Which pressure gives Si3SnC4 (P-43m) a mean nearest-neighbour distance of 1.9139 Å? We accept any result within 0.0020 Å. To find out, we run PBEsol calculations in Quantum ESPRESSO 7.5. Keep in mind that only a few settings are available. They are 0, 4, 8 and 12 GPa.

At 12 GPa, the first calculation yields 1.9023 Å. The current value is too low. Here the physics helps, since pressure usually brings the atoms closer together. The next setting is therefore 8 GPa. It gives 1.9132 Å. This value lies within the tolerance. The search ends after two runs.